We search for the strain along [100] under uniaxial stress that brings the minimum direct gap of V2MoO8 (Cmm2) to 3.02 eV ± 0.01 eV. All runs use DD-r2SCANH in the unnamed code. Structures were taken from an earlier relaxation with r2SCAN. Runs are possible only at -1, 0, +1 and +2 %.

We start at 0 %. The result is 3.08 eV. Too high. A second run at -1 % is needed to see the trend. It gives 3.14 eV. A linear estimate from the last two runs puts the target near +1.0 %. We run at +1 %, the closest setting, and get 3.02 eV. That is close enough to 3.02 eV. No further runs are needed.